At what biaxial strain in the (0001) plane does the density of Te (P3_221) come to 6.50 g/cm³, within 0.02 g/cm³? I answered this with PBE+D3(BJ) calculations in Quantum ESPRESSO. Only a fixed set of settings was available for the calculations, namely -2, -1, 0, +1 and +2 %, so the answer has to be one of these.

I started at +1 %, which gives 6.59 g/cm³.
It is known that stretching a crystal usually lowers its density. As the result up to this point was too high, this pointed towards +2 %, which gave 6.51 g/cm³.
As this falls within the tolerance, no further runs were needed.